# Candidates among crystals of space group R-3m that contain nitrogen for a required density of states near the Fermi level

A density of states near the Fermi level of 0.218 states/eV per atom, to within 0.020 states/eV per atom, is sought among 14 crystals of space group R-3m that contain nitrogen. One candidate at a time is calculated with PBE in CP2K.

In the following table, the mean nearest-neighbour distance known from earlier calculations is shown for each candidate.

```
candidate  mean nearest-neighbour distance (Å)
Mo2N                                      2.16
TiSnN2                                    2.24
V2CN                                      2.05
Zr4C3N                                    2.31
HfNb4C2N3                                 2.23
ZrNb4C2N3                                 2.23
TiNb4C2N3                                 2.21
Nb3V2N5                                   2.14
Ti2N                                      2.08
ZrWN2                                     2.20
Hf3Nb2N5                                  2.23
Sr2N                                      2.63
Hf5CN4                                    2.26
Hf4CN3                                    2.27
```

The choice is guided by earlier results for crystals of space group R-3m that contain nitrogen, in which the density of states near the Fermi level is mostly lower where the mean nearest-neighbour distance is larger.

1. The first crystal calculated is Nb3V2N5, with a density of states near the Fermi level of 0.644 states/eV per atom.
2. Too high a value calls for a larger mean nearest-neighbour distance, and Zr4C3N, with 2.31 Å, is calculated next, yielding 0.162 states/eV per atom.
3. By a straight line through the last two points, the target lies near a mean nearest-neighbour distance of 2.29 Å. Hf4CN3, with 2.27 Å, comes closest and gives 0.270 states/eV per atom.

On the basis of the results obtained and the rule by which the search was guided, the wanted crystal is expected to have a mean nearest-neighbour distance between 2.27 Å and 2.31 Å. No untried candidate falls within this range, and the search is therefore closed without a match. The closest result, 0.270 states/eV per atom, was obtained for Hf4CN3.